Search for the strain along [010] under uniaxial stress that brings the density of Al2In2AsN3 (Cm) to 5.416 g/cm³, within 0.004 g/cm³. The values are calculated with PET-OMAD-S in UPET. The set of possible settings is fixed. It consists of -2.4, -1.2, 0, +1.2 and +2.4 %.

At 0 %, the first run gives 5.436 g/cm³. Because stretching a crystal usually lowers its density and the current value is too high, the next setting to try is +1.2 %. This yields 5.417 g/cm³. The target was 5.416 g/cm³. This result is within the tolerance, so the search ends.